Films with (11-20) faces and the search for a wanted ionisation energy

This section searches 14 films with (11-20) faces for an ionisation energy of 7.831 eV, with a tolerance of 0.070 eV. We compute the ionisation energy of one candidate after another with r2SCAN in VASP. Earlier calculations give the band gap of each candidate, as the following table lists.

```
candidate           crystal structure   film  band gap (eV)
MgS2(11-20)                      R-3m  4.0 Å          2.101
TiSiC2(11-20)                    P3m1  8.1 Å          1.211
Ga3In2SbAs4(11-20)                R3m  8.4 Å          1.272
ScGaCu2O4(11-20)                P-3m1  6.2 Å          1.350
InAlSb2(11-20)                    R3m  6.7 Å          0.364
Mg3Bi2(11-20)                   P-3m1  4.7 Å          1.327
MgScGaO4(11-20)                   R3m  4.9 Å          3.554
AlGaInAs3(11-20)                 P3m1  4.1 Å          2.047
InAgSe2(11-20)                   P3m1  4.3 Å          2.130
SnPb4Te5(11-20)                  R-3m  9.1 Å          1.032
ZnHgTeSe(11-20)                   R3m  6.4 Å          1.488
MgCdS2(11-20)                    R-3m  3.8 Å          1.950
Al4GaAsP4(11-20)                  R3m  3.9 Å          2.503
CdHClO(11-20)                  P6_3mc  3.7 Å          4.019
```

Earlier calculations on films with (11-20) faces reveal a trend: the crystals with a larger band gap mostly show a higher ionisation energy as well. The search follows this trend.

The first candidate is MgS2(11-20), and its ionisation energy comes out as 5.910 eV.

Too low a value calls for a larger band gap. With 4.019 eV, CdHClO(11-20) fits, and its calculation yields 7.828 eV.

After two runs, CdHClO(11-20) yields 7.828 eV and so meets the target.